The aim is to find the pressure at which the mean nearest-neighbour distance of La2AlFeO6 (P4/mmm) equals 2.0538 Å, within a tolerance of 0.0010 Å. The calculations use PBE in VASP. The set of settings at which calculations were possible is limited to 0, 1.5, 3, 4.5 and 6 GPa.

The search begins at 0 GPa, where the value obtained is 2.0635 Å. The value obtained so far is too high. Since pressure usually brings the atoms closer together, the next run uses 3 GPa, which gives 2.0533 Å.

This value meets the target of 2.0538 Å within the tolerance, so no further runs are required. The runs, when interpolated, suggest that the value would equal 2.0538 Å exactly at about 2.85 GPa.